The mean nearest-neighbour distance of Zn3Hg5SeS7 (P3m1) as a function of biaxial strain in the (11-20) plane, and where it hits the target

Target: a mean nearest-neighbour distance of 2.448 Å for Zn3Hg5SeS7 (P3m1), with a tolerance of 0.001 Å. The setting to vary is the biaxial strain in the (11-20) plane, and the calculations use PET-MAD-S 1.6 in UPET 0.3.1. The settings available for the runs are -1.5, -1, -0.5 and 0 %, and no others.

At 0 %, the first result is 2.453 Å.

Our value is too high, and stretching a crystal usually moves its atoms apart. The search therefore moves to -0.5 %, where we get 2.448 Å. That result is close enough to the target of 2.448 Å, and we stop after two runs.